Band gap of GaInS2 (P-6m2) as a function of biaxial strain in the (0001) plane

For GaInS2 (P-6m2), the aim is a band gap of 0.65 eV within 0.02 eV, reached by varying the biaxial strain in the (0001) plane. The runs use LDA in CP2K. Runs can be carried out at 0, +0.75, +1.5 and +2.25 %, and at no other setting.

The first run, at +0.75 %, gives 0.80 eV. This value is too high, and a single run does not show which direction to take, so a second run is made at +1.5 %. It gives 0.66 eV. With the result inside the tolerance, the search is complete after two runs.